We searched 10 crystals of space group F-43m for a crystal whose elastic constant C11 equals 98 GPa to within 8 GPa, calculating one candidate at a time with SevenNet-l3i5 in SevenNet.

The volume per atom of each candidate, known from earlier calculations, is listed below.

```
candidate  volume per atom (Å³)
V4AlTe8                    26.7
TiCo4Mo                    12.2
SrTiGaIr                   17.8
MnCoNiPb                   14.3
MgZnAgGe                   18.4
NbMnGaCo                   13.4
VFeIrGe                    13.2
ZrNi4Pd                    13.1
LiHf4CuS8                  20.2
CdFe5O8                    11.9
```

Earlier results for crystals of space group F-43m showed that those with a larger volume per atom mostly had a lower elastic constant C11. This guided the choice of candidates. The initial candidate, TiCo4Mo, gave an elastic constant C11 of 340 GPa. Since the value exceeded the target, the next candidate had a larger volume per atom. This was V4AlTe8 (26.7 Å³), which gave 61 GPa. The result was too low, so a crystal with a smaller volume per atom was chosen next: LiHf4CuS8, with a volume per atom of 20.2 Å³. It gave 98 GPa. This matched the target of 98 GPa within the tolerance, so this crystal was the one being looked for.